Which of 10 crystals that contain cadmium has a band gap of 0.54 eV, within 0.09 eV? Candidates are calculated one at a time with PBEsol+D3(BJ) in PySCF. Before these calculations, each structure was relaxed with r2SCAN. The mean atomic mass is available for all candidates beforehand:

```
candidate                   mean atomic mass (u)
Cd5TeSe2S2 (I-4m2)                          91.2
CdCl2 (rutile)                              61.1
CdCl2 (Pnnm)                                61.1
Cd2Sn2AsP3 (C2)                             78.8
CsCdBr3 (cubic perovskite)                  97.0
Cd2HgTe2Se (P3m1)                          126.6
Cd2GeSnAsP3 (P1)                            73.0
HgCdTe2 (Pmc2_1)                           142.1
CsCdCl3 (cubic perovskite)                  70.3
Cd2Ge2AsP3 (C2)                             67.2
```

Within crystals that contain cadmium, candidates with a higher mean atomic mass have mostly shown a smaller band gap in earlier results, which directs the selection.

1. Starting with Cd2GeSnAsP3, the result is 0.33 eV.
2. Too low. A candidate with a lower mean atomic mass is next, Cd2Ge2AsP3 (67.2 u), which gives 0.49 eV.

With this crystal the target 0.54 eV is met, and the search ends after two runs.